The target is a lattice parameter c of 6.2383 Å for WP (Pnma), within 0.0020 Å, and the setting to be found is the pressure. All runs use PBE in the unnamed code. Only the settings 0, 3, 6 and 12 GPa can be used for the calculations.

A first run at 0 GPa gives 6.2518 Å.
The value so far is too high. Since pressure usually shortens the lattice parameters, the next run moves to 6 GPa, which gives 6.2277 Å.
A linear estimate from the last two runs puts the target at about 3.4 GPa. We run the nearest available setting, 3 GPa, and get 6.2392 Å.
This is within the tolerance, so the search ends here after three runs.